The question here is what strain along [001] under uniaxial stress brings the Fermi velocity of ZrN (rock salt) to 10.429 ×10⁵ m/s, within 0.020 ×10⁵ m/s. Runs with PBEsol in the unnamed plane-wave code are used to find it. The settings covered by the runs are 0, +1, +2 and +3 %. No other settings can be checked with this data.

Starting at +3 %, the calculation gives 9.943 ×10⁵ m/s.
The search started at one end of the available settings. That first value is too low, so the remaining candidates all lie on one side, and +2 % comes next. Its result is 10.089 ×10⁵ m/s.
The last two runs define a straight line that meets the target at about −0.3 %. The nearest setting available is 0 %, where the calculation gives 10.422 ×10⁵ m/s.
This meets the target of 10.429 ×10⁵ m/s within the tolerance. The search took three runs in total.